# Finding a crystal with the wanted volume per atom among crystals of space group I-4

I looked for a crystal among 12 crystals of space group I-4 with a volume per atom of 25.316 Å³, give or take 0.700 Å³. Each candidate was calculated in turn with SevenNet-0+D3(BJ) in SevenNet. I had the mean atomic mass for every candidate beforehand. Here it is:

| candidate | mean atomic mass (u) |
|---|---|
| ZrHfGeSnO8 | 49 |
| BaCaW2S8 | 67 |
| Li2GePbTe4 | 101 |
| Li2GePbS4 | 53 |
| Al2CdSe4 | 69 |
| ZrHfSiGeO8 | 42 |
| BPS4 | 28 |
| Li2GePbSe4 | 76 |
| BaSrNbBiO6 | 62 |
| Be2SiSnN4 | 28 |
| ZnIn2Se4 | 87 |
| ZrHf2TiO8 | 52 |

The choice follows a trend seen earlier among crystals of space group I-4, where a higher mean atomic mass mostly goes with a larger volume per atom. I began with BaSrNbBiO6 and got 15.433 Å³. Below the target, so I went to a higher mean atomic mass. ZnIn2Se4 (87 u) gives 26.790 Å³. By a straight line through the two latest results, the target lies near a mean atomic mass of 84 u. So next is Li2GePbSe4, at 76 u: 26.626 Å³. Above the target, so I went to a lower mean atomic mass. Al2CdSe4 (69 u) gives 25.197 Å³. That is close enough to 25.316 Å³, so the search ends with this crystal.